The aim of this search is a maximum zone-centre phonon frequency without LO shift of 793.4 cm⁻¹ within 20.0 cm⁻¹ among 11 crystals with the zinc-blende structure. The maximum zone-centre phonon frequency without LO shift of each candidate was calculated individually with LAK in VASP 6.6.1.

The table below gives the bulk modulus of every candidate, taken from earlier calculations.

```
candidate	bulk modulus (GPa)
CdS	58.1
SiC	219.7
InN	125.0
BAs	136.5
GaAs	67.0
AlSb	52.4
InAs	52.5
SnC	131.4
HgS	52.8
InSb	38.4
SiGe	80.7
```

For crystals with the zinc-blende structure, earlier calculations show that the maximum zone-centre phonon frequency without LO shift mostly rises with the bulk modulus: a higher bulk modulus usually comes with a higher maximum zone-centre phonon frequency without LO shift. This guided my choice.

The first candidate is InSb, whose maximum zone-centre phonon frequency without LO shift comes out as 169.9 cm⁻¹.

The value is below the target. Moving to a higher bulk modulus, I calculated SiC, whose bulk modulus is 219.7 GPa, and found 796.9 cm⁻¹.

This crystal is therefore the one I was looking for.